For NbPCl (P-6m2), the question was at which pressure its density would equal 5.036 g/cm³, within 0.020 g/cm³. It was answered with PBE+D3(BJ) calculations run in GPAW 26.7.0. The settings open to the runs were limited to 0, 1.5, 3 and 6 GPa.

At 0 GPa, the first result was 4.796 g/cm³. At this point the result was too low. It is known that pressure raises the density, so the search moved to 3 GPa. This gave 5.038 g/cm³. The result matched the target of 5.036 g/cm³ within the tolerance, and no further runs were made.